### Matching a target formation energy within a set of crystals that contain titanium

This page tracks a search through 13 crystals that contain titanium for a formation energy of -0.69 eV/atom within 0.05 eV/atom, with each candidate calculated separately in VASP at the SOGGA level.

We start from the mean nearest-neighbour distance of each candidate, which earlier calculations provide, as shown in the following table.

| candidate | structure | mean nearest-neighbour distance (Å) |
|---|---|---|
| TiCo2Sn | Heusler | 2.594 |
| TiIr3 | Cu3Au type | 2.703 |
| TiMnCo4Sn2 | P4/nmm | 2.563 |
| TiPdGe | P-62m | 2.543 |
| Hf5TiSi4 | P4/m | 2.578 |
| TiVAs | P4/nmm | 2.541 |
| Hf3Ti3Si4 | Amm2 | 2.545 |
| TiVN | P4/nmm | 1.968 |
| BaTiO3 | P4mm | 2.089 |
| Zr4Ti4Ag3Au | I4mm | 2.810 |
| Zr4Ti4CdAg3 | I4mm | 2.822 |
| HfTi5Si4 | P4/m | 2.509 |
| BaTiSe3 | P4mm | 2.649 |

The choice is guided by a pattern seen in earlier results for crystals that contain titanium: a larger mean nearest-neighbour distance mostly comes with a higher formation energy.

1. Starting with Zr4Ti4CdAg3, the formation energy is -0.07 eV/atom.
2. Because the result is too high, we choose BaTiSe3 next, whose mean nearest-neighbour distance of 2.649 Å is smaller. Its value is -1.43 eV/atom.
3. A straight line through the last two results puts the target at a mean nearest-neighbour distance of about 2.743 Å. Of the remaining candidates, TiIr3 comes nearest with 2.703 Å, and it gives -0.72 eV/atom.

This crystal therefore fulfils the search, which ends after three runs.